The aim here is to find the pressure at which the lattice parameter b of Mo2C (Pbcn) reaches 5.908 Å within 0.002 Å, using LDA calculations in GPAW. Runs are available at 0, 2.5, 5 and 7.5 GPa and at no other settings, which means the setting in question can only be one of these.

A first calculation at 0 GPa yields 5.952 Å. It is known that pressure usually shortens the lattice parameters. With the current value too high, this pointed the search toward 2.5 GPa, and the run there gave 5.936 Å.

Drawing a straight line through the two most recent points puts the target at roughly 6.9 GPa, and the run at 7.5 GPa, the nearest available setting, yields 5.907 Å. The result is within the tolerance of the target, which concludes the search.